### Biaxial strain in the (001) plane needed for a chosen volume per atom in K3TaO8 (I-42m)

This search uses r2SCAN in VASP 6.6.1 to find out at which biaxial strain in the (001) plane the volume per atom of K3TaO8 (I-42m) comes to 15.35 Å³, within 0.03 Å³. For this, the options are -1.6, -0.8, 0, +0.8 and +1.6 %, with nothing outside that list.

The first run, at -0.8 %, gives 14.85 Å³. So far the result is too low, and stretching a crystal usually gives it more volume. That points to 0 %, and the run there gives 15.03 Å³. Using a straight line through the two latest runs, the estimate is about +1.42 %. The nearest setting available is +1.6 %. Result: 15.36 Å³. That falls within tolerance, which finishes the search in three runs.